Among 12 mercury-doped crystals that contain silicon, we seek a crystal whose change in volume per atom equals 0.8 % to within 0.1 %. Candidates are calculated one after the other with r2SCAN, using the unnamed code. Earlier calculations provide the distance to the site's neighbours for all candidates. These values are collected below.

| candidate | crystal structure | defect | mean distance to neighbours (Å) |
|---|---|---|---|
| CdSiAs2 | I-42d | Hg-doped, cell of 40 atoms | 2.65 |
| ZnSiP2 | I-42d | Hg-doped, cell of 40 atoms | 2.51 |
| Cd2Si2As3P | C2 | Hg-doped, cell of 32 atoms | 2.63 |
| Al7Si | P4/mmm | Hg-doped, cell of 64 atoms | 2.87 |
| ZnCu2SiTe4 | I-42m | Hg-doped, cell of 32 atoms | 2.82 |
| K2Ag2SiGeO6 | C2 | Hg-doped, cell of 36 atoms | 2.32 |
| In2Si2O7 | C2/m | Hg-doped, cell of 33 atoms | 2.32 |
| ZnCdSi2As4 | I-4 | Hg-doped, cell of 64 atoms | 2.63 |
| SiB3 | Imma | Hg-doped, cell of 64 atoms | 2.23 |
| Ag2SiTe3 | Cmc2_1 | Hg-doped, cell of 36 atoms | 2.87 |
| ZnAg2SiS4 | Pc | Hg-doped, cell of 32 atoms | 2.54 |
| ZnAg2SiO4 | Pc | Hg-doped, cell of 32 atoms | 2.23 |

The selection relies on a trend found earlier for mercury-doped crystals that contain silicon: a larger distance to the site's neighbours mostly accompanies a smaller change in volume per atom. The first candidate is Hg-doped ZnAg2SiS4, whose change in volume per atom comes out as 1.8 %. Too high a result calls for a larger distance to the site's neighbours. The candidate Hg-doped ZnCu2SiTe4, at 2.82 Å, gives 1.4 %. The result exceeds the target. The next candidate is therefore Hg-doped Al7Si, whose distance to the site's neighbours is larger at 2.87 Å. Its result is 0.9 %. The crystal sought has thereby been found, after three runs in total.